The task is to find the share of Zn replaced by Mg at which the Grüneisen parameter of ZnS (zinc blende) reaches 0.81, within 0.02. We answer it with PBEsol calculations in VASP. Here the available settings are 0, 25, 50, 75 and 100 %, and results exist for no others.

The first run, at 50 %, gives 0.57.

That lies below the target. To learn which way to move, we add a run at 25 %, which gives 0.69.

The direction was right, but the step was too small. Going on to 0 % yields 0.82.

That is close enough to the target, and the search is complete after three runs.

An interpolation between the runs puts exactly 0.81 at roughly 1.9 %.

In order of execution, the runs just described are summarised below.

\begin{tabular}{lr}
\hline
share replaced (\%) & Grüneisen parameter at 300 K \\
\hline
50 & 0.57 \\
25 & 0.69 \\
0 & 0.82 \\
\hline
\end{tabular}